Which of 10 films with (001) faces has an electron affinity of 4.509 eV, to within 0.100 eV? Each candidate is calculated in turn with TPSS in VASP. The crystal structures were relaxed beforehand with r2SCAN.

For reference, the table below lists the band gap of every candidate from previous calculations.

| candidate | crystal structure | film | band gap (eV) |
|---|---|---|---|
| NaI(001) | rock salt | 12.8 Å | 4.087 |
| TaNO(001) | P2_1/c | 10.3 Å | 1.984 |
| NaSbO2(001) | C2/c | 4.4 Å | 2.748 |
| In2AsP(001) | P2_13 | 11.1 Å | 0.621 |
| SiO2(001) | C2/c | 13.7 Å | 2.292 |
| AgCl(001) | rock salt | 13.6 Å | 1.099 |
| CsReO4(001) | I4_1/amd | 7.3 Å | 4.461 |
| BeO(001) | P4_2/mnm | 5.4 Å | 5.580 |
| MgTe(001) | rock salt | 14.9 Å | 0.711 |
| SrZrO3(001) | Pnma | 8.6 Å | 3.685 |

In earlier results for films with (001) faces, those with a larger band gap have mostly had a smaller electron affinity. This trend, which holds for films with (001) faces, is used to guide the choice.

First, CsReO4(001) is calculated: 2.812 eV. As the result is too low, the search moves to a smaller band gap, choosing SiO2(001) (2.292 eV). This gives 4.475 eV. The target is met by SiO2(001), at 4.475 eV, after two runs.